For ZrSe2 (CdI2 type), find the biaxial strain in the (0001) plane that gives a mean nearest-neighbour distance of 2.7131 Å, within 0.0010 Å. Method PET-MAD-S 1.6+D3(BJ), program UPET. Settings other than 0, +1, +2 and +3 % cannot be run.

At +2 % the result is 2.7046 Å. Value too low. Because stretching a crystal usually moves its atoms apart, the search moves to +3 %. Result: 2.7130 Å. That meets the target of 2.7131 Å within tolerance after two runs. Search complete.